We ask at which strain along [0001] under uniaxial stress the mean nearest-neighbour distance of Al3CoAu (P3m1) reaches 2.453 Å, within 0.002 Å, and answer this with MACE-MPA-0 calculations in MACE. Runs are available at -2, -1, 0, +1 and +2 % and at no other settings.

Beginning at +1 %, we find 2.479 Å. The value so far is too high. Since stretching a crystal usually moves its atoms apart, the next run moved to 0 %, which gave 2.470 Å. The linear estimate based on the last two runs is about −1.9 %. Running at −2 %, the nearest setting on offer, gives 2.452 Å. The result falls within the tolerance, so this setting is the one we keep.

All of the runs described above are summarised in the following table, in chronological order.

```
strain (%),mean nearest-neighbour distance (Å)
1,2.479
0,2.470
-2,2.452
```